# Search over pressure for a target mean nearest-neighbour distance of Sr2CrN3 (P-1)

For Sr2CrN3 (P-1), the question was at which pressure its mean nearest-neighbour distance would equal 2.05 Å, within 0.01 Å. It was answered with PET-OMat-S calculations run in UPET 0.3.1. No runs were possible at settings other than 0, 3, 6 and 12 GPa.

At 12 GPa, the first result was 2.00 Å. The last value was too low. The next setting, 6 GPa, was taken from the side indicated by the fact that pressure usually brings the atoms closer together, and the run gave 2.02 Å.

The straight line through the two latest points met the target at about -3.0 GPa. At 0 GPa, the nearest available setting, the result was 2.05 Å. This met the target within the tolerance. In all, three runs were made.